# Reaching a set band gap in SrHgPBr (Pmm2) by changing the strain along [001] under uniaxial stress

The question is at which strain along [001] under uniaxial stress the band gap of SrHgPBr (Pmm2) reaches 0.746 eV, within 0.010 eV. We answer it with PBE+D3 calculations in VASP. We used structures already relaxed with PBE and did not relax them again. Only -2, -1, 0, +1 and +2 % are possible settings for a run here.

The first run, at 0 %, gives 0.881 eV.

That is too high. One run does not tell us which way to go, so we try −1 % next and get 0.812 eV.

The linear estimate from the last two runs is about −2.0 %. The nearest setting we can use is −2 %: 0.746 eV.

This is close enough to 0.746 eV, within the tolerance. The search ends after three runs.